At which strain along [0001] under uniaxial stress does the maximum zone-centre phonon frequency without LO shift of YCuO2 (P6_3/mmc) reach 717.37 cm⁻¹, within 2.00 cm⁻¹? Calculations with r2SCAN+D3(BJ)-ATM in the unnamed code answer this. Runs can only be done at -1.6, -0.8, 0, +0.8 and +1.6 %. Nothing in between is available.

The first run, at 0 %, gives 739.06 cm⁻¹. This is too high, and a single run does not show which way to go. A second run at −1.6 % gives 759.55 cm⁻¹. A straight line through the two latest runs crosses the target at about +1.69 %. The run at +1.6 %, nearest to this, gives 717.77 cm⁻¹. The target of 717.37 cm⁻¹ is met within the tolerance, and the search finishes after three runs.